**The share of Hf replaced by Sn at which HfS2 (CdI2 type) attains a prescribed lattice parameter c**

This section seeks the share of Hf replaced by Sn for which HfS2 (CdI2 type) attains a lattice parameter c of 5.924 Å, allowing a deviation of 0.004 Å. The lattice parameter c is calculated with r2SCAN+D3(BJ) using the unnamed plane-wave code. Runs were possible at 0, 25, 50, 75 and 100 % only, and the discussion below is confined to these settings.

The search begins at 0 %, where the result is 5.878 Å.

The value obtained at the extreme setting used first is too low. This leaves only the settings on one side to be examined, beginning with 50 %, for which the calculation gives 5.926 Å.

The deviation from the target is within the tolerance. The search is accordingly complete after two runs.

An interpolation between the runs places the exact value of 5.924 Å at approximately 47.9 %.